Mg6ZnCdO8 (P2/m): choice of biaxial strain in the (010) plane for a target mean nearest-neighbour distance

The target is a mean nearest-neighbour distance of 2.118 Å for Mg6ZnCdO8 (P2/m), with a tolerance of 0.001 Å. The setting varied is biaxial strain in the (010) plane. Each run is an r2SCAN calculation in VASP. Only 0, +0.5, +1 and +1.5 % can be used as settings.

The first run, at 0 %, gives 2.107 Å. The last result was too low. The choice of the next setting follows from the fact that stretching a crystal usually moves its atoms apart. That setting is +0.5 %. It yields 2.111 Å. A straight line through the last two runs reaches the target at about +1.37 %. The nearest available setting is +1.5 %. It gives 2.118 Å. This lies close enough to the target of 2.118 Å. The search stops after three runs.